Find the biaxial strain in the plane normal to [001] at which Ta (bcc) has a volume per atom of 17.85 Å³, within 0.03 Å³. The runs use r2SCAN in the unnamed code. The search is restricted to -1.24, -0.63, 0, +0.61, +1.32 and +2.14 %, since no other settings can be run.

Start at 0 %: the result is 18.05 Å³.

Because stretching a crystal usually gives it more volume, a result that is too high calls for -1.24 % next. It gives 17.86 Å³. Close enough to 17.85 Å³, within the tolerance. Done.